At what share of Ag replaced by In does Ag (hcp) reach a mean nearest-neighbour distance of 2.87 Å, within 0.01 Å? I addressed this with a series of PBEsol calculations in VASP 6.6.1. Calculations can be carried out only at the following settings: 0, 37.5, 50, 87.5 and 100 %.

The initial calculation at 100 % resulted in 3.31 Å.

Starting from an extreme setting gave a value that was too high. With every remaining setting on one side, 50 % was tried next, and the result was 2.91 Å.

The value moved toward the target without reaching it. I therefore continued to 37.5 % and obtained 2.90 Å.

The last two runs, joined by a straight line, point to about 0 %. At 0 %, the closest available setting, I obtained 2.87 Å.

This is close enough to 2.87 Å to fall within the tolerance, so no further runs were needed.